The question was which pressure brings the band gap of BN (P6_3/mmc) to 2.91 eV, give or take 0.03 eV. I answered it with rev-vdW-DF2 runs in VASP 6.6.1. We can only run it at 0, 1.5, 3 and 6 GPa.

I began with a run at 0 GPa. It came out at 3.49 eV. The value from the first run was too high, and that run already used an extreme setting. So the search can only go one way. 1.5 GPa comes next and gives 3.30 eV. A straight line through the last two runs reaches the target at about 4.6 GPa. The nearest available setting is 6 GPa. It gave 2.91 eV. So 6 GPa does it, with 2.91 eV. In total I needed three runs.